# The biaxial strain in the (100) plane needed for a target volume per atom in FeSe2 (Pnnm)

For FeSe2 (Pnnm) we search for the biaxial strain in the (100) plane that gives a volume per atom of 15.966 Å³ within 0.050 Å³. Each run is a WC calculation in Quantum ESPRESSO. The setup allows runs at -2.4, -1.2, 0, +1.2 and +2.4 % and at nothing in between.

We start at -2.4 % and get 15.466 Å³. The value so far is too low. Since stretching a crystal usually gives it more volume, the next setting to try is 0 %, which gives 15.979 Å³.

This is within the tolerance, and the search is complete after two runs. By interpolation between the runs, 15.966 Å³ exactly corresponds to about -0.06 %.